## Finding the biaxial strain in the (0001) plane that gives W3MoS8 (P-6m2) the wanted band gap

The question here is at which biaxial strain in the (0001) plane the band gap of W3MoS8 (P-6m2) reaches 0.99 eV, within 0.02 eV. We answer it with GFN1-xTB calculations in tblite. Only a fixed set of settings is available for runs, namely -2.25, -1.5, -0.75 and 0 %.

Starting at 0 %, we get 0.81 eV. The first run already used the setting at one end of the range, and the result came out too low. That leaves only the settings on one side, so the next run uses -0.75 %, which gives 0.98 eV. That lands within the tolerance, so we are done after two runs.